Crystals of space group C2/m screened for a target Debye temperature

Calculations with PET-MAD-S 1.6 in UPET 0.3.1 are used to search 8 crystals of space group C2/m. The target is a Debye temperature of 576 K, with a tolerance of 10 K. One candidate is calculated at a time.

The volume per atom of each candidate is known from earlier calculations. The values are listed below.

| candidate | volume per atom (Å³) |
|---|---|
| AlGaSe3 | 22.450 |
| HfMo2N3 | 10.677 |
| BaSrGa8 | 21.556 |
| Zr5NbN6 | 11.964 |
| Ta2Br | 18.739 |
| Ti2NbAl9 | 15.673 |
| ZrTa5C6 | 11.400 |
| NbW2Mo3 | 16.164 |

Earlier results suggest a rule that holds for crystals of space group C2/m. Where the volume per atom is larger, the Debye temperature is mostly lower. We follow this rule in choosing candidates.

A first calculation, for BaSrGa8, gives a Debye temperature of 263 K. The result lies below the target. We therefore turn to a crystal with a smaller volume per atom: Zr5NbN6, at 11.964 Å³. Its value is 575 K. This is the crystal we were looking for.